Among 9 crystals that contain aluminium we look for a crystal whose band gap is 6.1 eV to within 0.1 eV. Each candidate is calculated separately with r2SCAN, using VASP.

The mean atomic mass of each candidate is already known and listed below.

| candidate | structure | mean atomic mass (u) |
|---|---|---|
| Sc3AlO | Pm-3m | 35.6 |
| AlWMo2 | P4_2/mmc | 100.7 |
| ZnAl4As4S | R3m | 50.5 |
| ScAlInN3 | Imm2 | 38.1 |
| Al3BSb2As2 | Amm2 | 60.6 |
| Sc3AlN4 | P4/mmm | 27.2 |
| Al2Si2O7 | C2/c | 20.2 |
| HfAlWC | P-6m2 | 100.3 |
| Al3GaP4 | Amm2 | 34.3 |

For crystals that contain aluminium, earlier results suggest that a higher mean atomic mass usually comes with a smaller band gap, so the choice follows that trend.

1. The search begins with ScAlInN3, and the result is 2.4 eV.
2. The value is too low. Moving to a lower mean atomic mass, we calculate Sc3AlN4, whose mean atomic mass is 27.2 u, and obtain 0.5 eV.
3. With Sc3AlN4, the value went in the wrong direction. The mean atomic mass evidently does not decide the result on its own, and the search goes on. A candidate with a lower mean atomic mass should bring the value up. The next one is Al2Si2O7, whose mean atomic mass is 20.2 u, and it gives 6.1 eV.

Its result lies within the tolerance, so this is the crystal that was looked for.